Adjusting the volume per atom of Zr2NiPtSn2 (R3m) by varying the strain along [1-100] under uniaxial stress

To determine the strain along [1-100] under uniaxial stress at which Zr2NiPtSn2 (R3m) attains a volume per atom of 20.133 Å³, within 0.020 Å³, a series of PET-MAD-S 1.6 calculations was carried out in UPET 0.3.1. Only the settings -3, -1.5, 0, +1.5 and +3 % can be examined, as the runs are restricted to these values.

At 0 %, the initial run yields 20.366 Å³.

It is known that stretching a crystal usually gives it more volume. As the result so far was too high, the search continued with -3 %, yielding 20.138 Å³. That result falls within the tolerance, which brought the search to an end.